Locating a crystal of a given mean nearest-neighbour distance among crystals that contain lead

Which of 17 crystals that contain lead reaches a mean nearest-neighbour distance of 2.923 Å within 0.040 Å? We answer this by calculating each candidate in turn with PBEsol in GPAW. For every candidate, we know the mean atomic mass in advance, as the table shows.

| candidate | mean atomic mass (u) |
|---|---|
| PbCl2 (fluorite) | 92.70 |
| CdPb2SeS2 (P-3m1) | 111.65 |
| KPbBr3 (cubic perovskite) | 97.20 |
| SnPbO3 (Amm2) | 74.78 |
| CdPb2SeS2 (P3m1) | 111.65 |
| HfTiPb2O6 (R3m) | 73.68 |
| Cs2PbSe3 (C2/m) | 118.32 |
| VGe2Pb (P4/mmm) | 100.85 |
| Sn4PbTe4S (I4/mmm) | 122.45 |
| SnPbO3 (cubic perovskite) | 74.78 |
| MgPb5Te3Se3 (P3m1) | 140.00 |
| Si5Pb (P3m1) | 57.94 |
| Pb4TeSeS2 (Cmmm) | 137.44 |
| ReWPb2O6 (Fm-3m) | 88.04 |
| HfZn2PbO6 (R3) | 61.24 |
| TaPb2BiO6 (Pmna) | 90.03 |
| HgPb2S3 (P3m1) | 118.53 |

Earlier work on crystals that contain lead shows the mean nearest-neighbour distance mostly rising together with the mean atomic mass, so candidates with a higher mean atomic mass are expected to have a larger mean nearest-neighbour distance.

The search starts with Si5Pb and yields 2.394 Å. The value falls short, so we move to TaPb2BiO6, with a higher mean atomic mass of 90.03 u. It returns 2.151 Å. TaPb2BiO6 breaks the rule of thumb, since its result moves away from the target. Other factors besides the mean atomic mass matter, so the search continues. Since the value lies below the target, we choose a higher mean atomic mass and calculate Pb4TeSeS2 (137.44 u), which gives 3.013 Å. The result exceeds the target. We therefore pick Sn4PbTe4S, whose mean atomic mass is lower at 122.45 u, and obtain 3.044 Å. The rule of thumb fails for Sn4PbTe4S, whose result moves away from the target, showing that the mean atomic mass does not settle everything. The search proceeds. Since the value lies above the target, we choose a lower mean atomic mass and calculate CdPb2SeS2 (P-3m1) (111.65 u), which gives 2.858 Å. A linear estimate from the last two results suggests a mean atomic mass of about 115.42 u. Among those left, Cs2PbSe3 is closest with 118.32 u. Its result is 2.915 Å. The search therefore ends with this crystal after six runs.